To find the biaxial strain in the (10-10) plane at which the density of Ru (hcp) comes to 11.84 g/cm³ (within 0.03 g/cm³), I did a series of EAM calculations with LAMMPS. Keep in mind that the calculations can only be done at 0, +0.75, +1.5 and +2.25 %.

At +2.25 %, the first result was 11.78 g/cm³. With the current value too low, and given that stretching a crystal usually lowers its density, the sensible next step was +0.75 %. It produced 12.14 g/cm³.

The results at +0.75 % and +2.25 % bracket the target, so +1.5 % came next. That gave 11.92 g/cm³. Neither of the adjacent settings +1.5 % and +2.25 % gets within the tolerance, although 11.84 g/cm³ lies between what they give. The best of them is +2.25 %, with 11.78 g/cm³. By linear interpolation the target would be reached at about +1.93 %, which is not one of the available settings.